**Looking for the right shear modulus among crystals that contain gallium**

Out of 12 crystals that contain gallium, which one comes to a shear modulus of 33 GPa, within 3 GPa? We check the candidates one after another with PET-MAD-S 1.6 in UPET 0.3.1. The table below collects the formation energy of each candidate, taken from earlier calculations.

| candidate | structure | formation energy (eV/atom) |
|---|---|---|
| Al3Ga5P4N4 | P1 | -0.5855 |
| AlGaIn4P6 | P3m1 | -0.4233 |
| Sc2Al3GaIn2N8 | C2/m | -1.0315 |
| GaIn2B3P3N3 | P31m | -0.3461 |
| Sc3GaIn2N6 | P2/m | -1.0802 |
| AlGaRh2 | P-3m1 | -0.9562 |
| YAlGa2N4 | R3m | -0.8257 |
| Na6ZnGa2 | R-3m | -0.0466 |
| GaAs | wurtzite | -0.4317 |
| Al7GaP8 | Pm | -0.7040 |
| YSc2GaN4 | R3m | -1.6023 |
| GaIn4N5 | R-3m | 0.0320 |

Previous results give us a rule of thumb for crystals that contain gallium. When their formation energy is higher, their shear modulus is mostly lower, and this guides the choice.

1. First up is Na6ZnGa2, and its shear modulus is 9 GPa.
2. Since the value falls short, we look for a lower formation energy and choose AlGaIn4P6, with -0.4233 eV/atom. Its result is 35 GPa.

So this is the crystal we set out to find, and it took two runs to get there.